This search targets an ionisation energy of 5.6 eV (within 0.1 eV) among 13 films that contain cadmium. I calculate candidates one by one with r2SCAN in the unnamed plane-wave code. The table gives the band gap of every candidate, as obtained in earlier calculations.

| candidate | crystal structure | film | band gap (eV) |
|---|---|---|---|
| CdGeAsP(11-20) | R3m | 8.1 Å | 0.37 |
| BaCdPF(100) | P4/nmm | 13.1 Å | 1.43 |
| ZnCd2Se2S(100) | I-4m2 | 6.3 Å | 1.99 |
| Cd5Se4S(100) | Imm2 | 8.7 Å | 1.85 |
| CdHg2Te2Se(11-20) | P3m1 | 9.2 Å | 1.17 |
| BeCdHgSe3(11-20) | P3m1 | 6.1 Å | 1.80 |
| CdPbAsP(010) | Cc | 8.6 Å | 0.66 |
| CdHgTeS(11-20) | R3m | 8.9 Å | 1.29 |
| CdTe(11-20) | wurtzite | 11.7 Å | 1.93 |
| ZnCdSe2(11-20) | R3m | 10.3 Å | 1.91 |
| Mg3Zn2CdO6(10-10) | P31m | 14.9 Å | 2.08 |
| CdAg2SiS4(100) | I-42m | 5.5 Å | 2.78 |
| Zn2Cd3Se2S3(11-20) | R3m | 8.1 Å | 2.14 |

For films that contain cadmium, earlier results indicate that the ionisation energy is mostly higher where the band gap is larger. This guides my choice.

CdAg2SiS4(100) is calculated first and gives 6.2 eV.

The result exceeds the target. I therefore choose Zn2Cd3Se2S3(11-20), whose band gap is smaller at 2.14 eV, and obtain 6.1 eV.

Since the value is too high, the next candidate should have a smaller band gap. I take BeCdHgSe3(11-20) (1.80 eV), which yields 5.9 eV.

Drawing a straight line through the two most recent results, I place the target at a band gap of about 1.29 eV. Among those left, CdHgTeS(11-20) (1.29 eV) lies nearest and gives 5.6 eV.

CdHgTeS(11-20) reaches the target with 5.6 eV, after four runs in total.